### How the biaxial strain in the (001) plane controls the density of In3As2P (Imm2)

Here the task is to find which biaxial strain in the (001) plane gives In3As2P (Imm2) a density of 5.36 g/cm³, within 0.01 g/cm³, and PBEsol calculations in VASP 6.6.1 do the work. Keep in mind, though, that runs are possible at -1.6, -0.8, 0, +0.8 and +1.6 % and nowhere in between.

The first run is at 0 %, and it comes out at 5.33 g/cm³. The value so far is too low, and since stretching a crystal usually lowers its density, the next setting to try is −1.6 %, which gives 5.41 g/cm³. Drawing a straight line through the last two points puts the target near −0.60 %, so we go to −0.8 %, the closest available setting, and get 5.37 g/cm³. So −0.8 % is the setting we were after, with 5.37 g/cm³ against a target of 5.36 g/cm³. That took three runs.